Which pressure brings the density of states at the Fermi level of TiMo (Cmmm) to 1.108 states/eV per atom, within 0.007 states/eV per atom? Calculations with PBEsol+SOC, done in FLEUR, settle this. The structures used here come from a relaxation with PBE. That step came first. The available settings are 0, 4, 8, 12 and 16 GPa. No other setting can be run.

The search starts at 0 GPa. The result is 1.190 states/eV per atom. Run 1 was at an end of the available range. The value was too high. The search continues on the one remaining side. Setting 4 GPa gives 1.147 states/eV per atom.

A linear estimate from the last two runs gives about 7.6 GPa. The run is made at 8 GPa, the nearest setting. Result: 1.110 states/eV per atom. The target 1.108 states/eV per atom is met within the tolerance. The search ends here.